Which of 14 crystals of four elements has a band gap of 1.9 eV, within 0.2 eV? The band gap is calculated for one candidate at a time, with RS-DDH in the unnamed code. Relaxation of the structures was done earlier, with r2SCAN. For every candidate, the mean atomic mass is already available:

| candidate | mean atomic mass (u) |
|---|---|
| TaNbIn2O8 (P2) | 52.62 |
| Y2InCu3O6 (C2/m) | 48.27 |
| TaNbGa2O8 (Cm) | 45.11 |
| LiGaSnS4 (I-4) | 46.23 |
| SrCaTi2O6 (R3) | 31.94 |
| Ba2CuO2F (R-3m) | 64.87 |
| HfZn2SiO6 (R3) | 43.33 |
| GaAuSnS4 (I-4) | 73.38 |
| AlGa3As2P2 (R3m) | 55.99 |
| Sc2TiSnO7 (Cm) | 33.50 |
| Mg2GeSnO6 (C2/m) | 33.59 |
| AlIn3As2P2 (R3m) | 72.90 |
| Sc2GeSnO7 (Cm) | 35.75 |
| NaGaSnS4 (I-4) | 48.52 |

For crystals of four elements, those with a higher mean atomic mass mostly have a smaller band gap. This guides the choice.

Start with NaGaSnS4. The result is 4.0 eV.

That is too high. So a crystal with a higher mean atomic mass is next: Ba2CuO2F, with 64.87 u. It gives 4.9 eV.

Ba2CuO2F went the wrong way, against the rule of thumb. The mean atomic mass alone does not decide the result. We continue. Since that is too high, GaAuSnS4 is run next for its higher mean atomic mass (73.38 u). It gives 1.8 eV.

The result meets 1.9 eV. This is the crystal we sought, found after three runs.